## The density of W2C (CdI2 type) as a function of biaxial strain in the (0001) plane, and where it hits the target

We look for the biaxial strain in the (0001) plane that brings the density of W2C (CdI2 type) to 16.778 g/cm³, within 0.030 g/cm³, calculating each setting with MACE-MPA-0 in MACE. Only the settings -1.6, -0.8, 0, +0.8 and +1.6 % are available, so the search is limited to these values.

The search opens with a run at 0 %, which gives 16.638 g/cm³. The current value is too low. From physics, stretching a crystal usually lowers its density. That points us to −1.6 %, and the run gives 16.917 g/cm³.

The linear estimate from the last two runs puts the target near −0.80 %. We run at −0.8 %, the closest setting available, and get 16.777 g/cm³. The result matches the target within the tolerance, so we stop here.